At which biaxial strain in the (100) plane does the mean nearest-neighbour distance of YSc2GaN4 (I4/mmm) come to 2.1246 Å, within 0.0040 Å? This is determined with PBEsol in Quantum ESPRESSO. No settings other than -3, -2, -1 and 0 % were considered in the runs.

Starting at −3 %, a value of 2.1013 Å is obtained. The result is too low, and stretching a crystal usually moves its atoms apart. The next setting is therefore −2 %, for which 2.1251 Å is obtained. This result lies within the tolerance, so no further runs are made. For exactly 2.1246 Å, interpolation between the runs suggests a setting of about −2.02 %.